### Screening crystals of space group Cmmm for a target maximum zone-centre phonon frequency without LO shift

Here is how I searched 12 crystals of space group Cmmm for a maximum zone-centre phonon frequency without LO shift of 559.6 cm⁻¹, within 10.0 cm⁻¹. The runs used PET-OMat-S in UPET, one candidate at a time. Earlier calculations give the mean nearest-neighbour distance for each candidate:

```
candidate   mean nearest-neighbour distance (Å)
SiGeO4                                     1.82
TaW4Mo3                                    2.74
MnFe2Co3                                   2.46
Cr5Fe                                      2.45
NbRe                                       2.77
NbWMo2                                     2.74
Ti3NbCo12                                  2.52
TiNi2IrSi8                                 2.38
ZrSi                                       2.74
Mn2Co2N                                    1.90
HfW2N                                      2.15
NbSi                                       2.60
```

The choice follows a trend seen for crystals of space group Cmmm: where the mean nearest-neighbour distance is larger, the maximum zone-centre phonon frequency without LO shift is mostly lower.

The first run was for MnFe2Co3. It gave a maximum zone-centre phonon frequency without LO shift of 299.8 cm⁻¹.

The value was too low, so the next candidate needed a smaller mean nearest-neighbour distance. Mn2Co2N has 1.90 Å. Its result was 558.6 cm⁻¹.

This one fits, so I stopped here.